A target density among crystals of space group R3m that contain nitrogen

Among 13 crystals of space group R3m that contain nitrogen, we look for one with a density of 10.039 g/cm³, to within 0.300 g/cm³. Calculations use r2SCAN in VASP 6.6.1, one candidate per run.

The mean atomic mass of each candidate is already known and listed below:

```
candidate    mean atomic mass (u)
Hf4TiC2N3                   82.79
Al3In2As3N2                 56.34
LiCNO                       12.24
Ti2TaNbN4                   53.20
ZrHfCN                      73.93
MgSnN2                      42.76
NaSeCN                      31.99
ZrHf2CN                     94.84
AlGa6P4N3                   43.66
ZrTiNb2N4                   47.62
MgSiN2                      20.10
TiTaCN                      63.71
MgGeN2                      31.24
```

Earlier results for crystals of space group R3m that contain nitrogen show that those with a higher mean atomic mass mostly have a higher density. We use this to guide the choice. The calculation for Al3In2As3N2, our first candidate, gives a density of 4.787 g/cm³. The result is below the target, which points to a crystal with a higher mean atomic mass. For ZrHf2CN, with a mean atomic mass of 94.84 u, the value obtained is 10.703 g/cm³. A straight line through the last two results puts the target at a mean atomic mass of about 90.52 u. Of the remaining candidates, Hf4TiC2N3 comes closest, with 82.79 u, and gives 11.930 g/cm³. The result for Hf4TiC2N3 moved away from the target, against the rule of thumb, so the mean atomic mass is not all that counts. The search goes on. Since the value exceeds the target, ZrHfCN comes next, with a lower mean atomic mass of 73.93 u. It gives 9.996 g/cm³. The result is close enough to 10.039 g/cm³, so we have found the crystal we were after.